# Lattice parameter c of CoCu2SiS4 (I-42m) as a function of pressure

Question: at which pressure does the lattice parameter c of CoCu2SiS4 (I-42m) reach 10.313 Å, within 0.020 Å? We answer this with MACE-MPA-0 calculations in MACE. Runs can be done at 0, 2.5, 5 and 10 GPa and nowhere else. Any answer has to come from one of these settings.

At 0 GPa, the first calculation gives 10.398 Å. The last result is too high. The relevant physics is that pressure usually shortens the lattice parameters. 2.5 GPa lies on the side this suggests. Its result is 10.300 Å. That is within the tolerance of the target. The search ends here.